# Screening crystals that contain tin for a target effective electron mass

Using PBEsol in GPAW 26.7.0, we calculate the effective electron mass of 13 crystals that contain tin one by one until we find an effective electron mass of 0.10 mₑ within 0.02 mₑ. We did not relax the structures again, since they had already been relaxed with PBE.

The table below lists the minimum direct gap for each candidate, taken from earlier calculations.

| candidate | structure | minimum direct gap (eV) |
|---|---|---|
| Si2GeSnO8 | P2/m | 2.1 |
| SnO2 | C222_1 | 2.0 |
| Si2SnCO8 | C2 | 2.8 |
| SnSiO4 | P6_3 | 3.0 |
| Mg2SiSnO6 | R3 | 3.3 |
| Zr3Sn2Pb5O15 | R3m | 2.4 |
| Li2Cu2SnS4 | I-42m | 0.3 |
| BaSnO2 | R3m | 2.3 |
| Ca2SnPbO6 | Pmm2 | 0.7 |
| Cs2SnPbCl6 | P4/mmm | 1.3 |
| KLaSn2O6 | Pmm2 | 1.6 |
| Cs2SnPbI6 | P4/mmm | 0.8 |
| ZnCdSn2O4 | Pm | 0.8 |

Among crystals that contain tin, a larger minimum direct gap has so far mostly gone with a larger effective electron mass. This guides the choice of the next candidate.

1. We start with BaSnO2 and obtain 1.14 mₑ.
2. The value exceeds the target. Next is Li2Cu2SnS4, with a smaller minimum direct gap, namely 0.3 eV. The calculation gives 0.11 mₑ.

This is the crystal that meets the target of 0.10 mₑ, so the search is complete.